YSc2N3 (P-3m1): finding the strain along [0001] under uniaxial stress that gives a chosen minimum optical phonon frequency

The aim here is to find the strain along [0001] under uniaxial stress that gives YSc2N3 (P-3m1) a minimum optical phonon frequency of 159.63 cm⁻¹, within 0.70 cm⁻¹. I ran the calculations with PBEsol in the unnamed plane-wave code. The available settings are -2, -1, 0, +1 and +2 %. No runs are possible between or beyond these values.

I began with a run at 0 % and got 153.81 cm⁻¹. The result lies below the target, but one run says nothing about the direction, so I added a run at +1 %. That gave 149.94 cm⁻¹. This took the value further from the target. I went the other way, to -1 %, and got 157.59 cm⁻¹. A linear estimate from the last two runs points to about -1.5 %. I used -2 %, the closest available setting, and it gave 161.30 cm⁻¹. No setting met the tolerance. The target of 159.63 cm⁻¹ lies between the results for -2 % and -1 %, which are neighbouring settings, but neither result is close enough. The closer of the two is -2 %, at 161.30 cm⁻¹. A straight line between the two results reaches the target at about -1.5 %.